We search for the thickness of a film with (001) faces that sets the minimum direct gap of InCl (Cmcm) to 1.67 eV within 0.03 eV. Each run uses PBEsol in GPAW. We used structures relaxed previously with r2SCAN. Calculations are available only at 6.8, 11.3, 15.8 and 20.3 Å.

The initial setting is 11.3 Å. It yields 1.85 eV.

This is above the target. We probe a second setting, 15.8 Å, to find the trend. The result is 1.65 eV. This is within the tolerance, so no further run is needed.